# Pressure required for a target maximum zone-centre phonon frequency without LO shift in ZrC (rock salt)

The question here is at which pressure the maximum zone-centre phonon frequency without LO shift of ZrC (rock salt) reaches 463.03 cm⁻¹, within 1.00 cm⁻¹. Calculations with PBEsol in VASP are used to answer it. Only the settings 0, 1.5, 3 and 6 GPa can be used for the calculations.

We start at 0 GPa, which gives 441.90 cm⁻¹. The starting setting sat at the edge of what is available, and the value it produced is too low. That leaves only settings on one side. Running 1.5 GPa next gives 447.49 cm⁻¹. The straight line through the last two points crosses the target at about 5.7 GPa. Running at 6 GPa, the closest available setting, gives 463.47 cm⁻¹. That is within the accepted range of the target, so the search finishes here.

A complete record of the runs, kept in the order in which they were made, is given below.

```
pressure (GPa),"max. phonon at Γ, no LO shift (cm⁻¹)"
0,441.90
1.5,447.49
6,463.47
```